A target effective hole mass among crystals of space group I-4

Among 10 crystals of space group I-4, one with an effective hole mass of 0.470 mₑ is sought, within 0.010 mₑ. The effective hole mass comes from PBEsol runs in GPAW, one candidate after the other. Known values of the band gap, from earlier calculations:

| candidate | band gap (eV) |
|---|---|
| AlGaCu2Te4 | 0.668 |
| AlInCdTe4 | 1.200 |
| LiIn2CuSe4 | 0.456 |
| ZnBeGaCuS4 | 1.857 |
| In2HgTe4 | 0.514 |
| In2HgS4 | 1.069 |
| Si4GeC5 | 1.355 |
| AlCuGeSe4 | 0.953 |
| In2HgSe4 | 0.530 |
| ZnGa2S4 | 2.251 |

Earlier results for crystals of space group I-4 show that those with a larger band gap mostly have a larger effective hole mass. This guides the choice of candidate.

First: In2HgS4. Result: 0.324 mₑ. Too low. Next comes Si4GeC5, with a larger band gap of 1.355 eV. Result: 0.467 mₑ. This crystal meets the target of 0.470 mₑ, and the search ends after two runs.